Which of these 10 crystals that contain molybdenum reaches a density of 5.174 g/cm³, to within 0.300 g/cm³? To find out, we run PBEsol calculations in the unnamed plane-wave code, one crystal after another.

To guide the choice, here is the known mean atomic mass of each candidate.

| candidate | structure | mean atomic mass (u) |
|---|---|---|
| W3MoSe12 | P4 | 99.70 |
| TaMoN2 | Pmm2 | 76.23 |
| Ru3Mo | P6_3/mmc | 99.79 |
| IrMo3 | P-6m2 | 120.02 |
| TaWMo2N4 | Amm2 | 76.59 |
| MoSnO5 | Amm2 | 42.09 |
| TiMoN2 | P312 | 42.96 |
| Zr2TiMoN4 | I-4m2 | 47.79 |
| Hf8Mo4CN3 | P-3m1 | 116.61 |
| TiNb2MoO8 | Cm | 38.14 |

Previous results for crystals that contain molybdenum show density mostly increasing with mean atomic mass, so the candidates are chosen with that in mind.

For TiMoN2, the first candidate, we get 7.434 g/cm³. Above target. Going to a lower mean atomic mass, we calculate TiNb2MoO8 (38.14 u) and get 5.032 g/cm³. Since the value is within the tolerance, this is the crystal the search was meant to find.